I want to know at which number of layers the minimum direct gap of PtS2 (CdI2 type) reaches 1.12 eV, within 0.05 eV. I answer this with PBE calculations in PySCF 2.15.1. The crystal structures were relaxed beforehand with PBE+D3(BJ), not with the method used here. The available runs cover 1, 2, 3 and 4 layers and nothing in between.

The run at 4 layers comes out at 1.01 eV. My first run used a setting at one end of the available range, and the value came out too low. That left only the settings on one side. I ran 2 layers next, and it gave 1.26 eV. The runs at 2 layers and 4 layers bracket the target. Next is 3 layers, between the two: 1.13 eV. This result meets the target within the tolerance, and three runs were enough.